ScN (rock salt): which strain along [001] under uniaxial stress gives a volume per atom of 11.208 Å³, to within 0.010 Å³? Calculations with AM05 in Quantum ESPRESSO should answer this. We are restricted to 0, +1, +2 and +3 %. Any other setting cannot be run.

At +2 % the result is 11.307 Å³.

The result is too high, and stretching a crystal usually gives it more volume. Moved to +1 % accordingly, which gives 11.238 Å³.

Not there yet, though the trend is right. The run at 0 % gives 11.170 Å³.

Result: no setting found. 0 % and +1 % bracket the target of 11.208 Å³ but both miss it by more than the tolerance, and no setting lies between them. Best is +1 % (11.238 Å³). Linear estimate for the target: about +0.6 %.